Target: a shear modulus of 90 GPa, within 5 GPa, among 13 crystals that contain carbon. Each candidate is calculated in turn with MACE-MPA-0 in MACE 0.3.16. Earlier calculations give the formation energy for every candidate, as listed below.

| candidate | structure | formation energy (eV/atom) |
|---|---|---|
| Ti2TaCrC4 | Cmmm | -0.6183 |
| Si5SnC6 | P31m | -0.0630 |
| Zr2CO | R-3m | -1.8447 |
| Cr8CN3 | C222 | -0.2628 |
| ZnAlNi6C2 | P4/mmm | -0.1526 |
| Ge5Pb2C | P3m1 | 0.5374 |
| Zr3CN2 | I4/mmm | -1.5180 |
| HfTa3Al2C2 | P3m1 | -0.5987 |
| NbSiC2 | R3m | 0.0548 |
| Si3Ge2Sn3C4 | Cm | 0.4421 |
| Y3C2I | P-3m1 | -0.7118 |
| Si5Ge2C3 | R3m | 0.3783 |
| Nb6CN2 | P-31c | -0.7437 |

Earlier results for crystals that contain carbon show that those with a higher formation energy mostly have a lower shear modulus. This guides the choice of candidates.

Y3C2I was calculated first and gives 42 GPa. With the result too low, the search moves to Zr3CN2, whose formation energy is -1.5180 eV/atom, a lower value. It yields 166 GPa. On a linear estimate, the target corresponds to a formation energy of about -1.0239 eV/atom. Running Nb6CN2, the closest remaining candidate at -0.7437 eV/atom, gives 92 GPa. Since this crystal fits, the search stops after three runs.